# Biaxial strain in its plane needed to reach a target work function in TaWTe4 (single layer)

The task is to find the biaxial strain in its plane at which TaWTe4 (single layer) has a work function of 4.85 eV, to within 0.01 eV. The calculations use PBEsol in Quantum ESPRESSO 7.5. Keep in mind that runs exist only for -1.5, 0, +1.5 and +3 %, so the answer must be one of these settings.

At +3 %, the starting point, the result is 4.96 eV. The search began at one boundary of the settings, where the value proved too high. Moving to the only side left, it tries +1.5 % and finds 4.95 eV. The value came closer to the target but did not reach it, so the next run is at 0 %, further along. The result is 4.92 eV. The direction was right but the step too short. A run further on, at -1.5 %, gives 4.85 eV. This is within the tolerance, so the search ends here.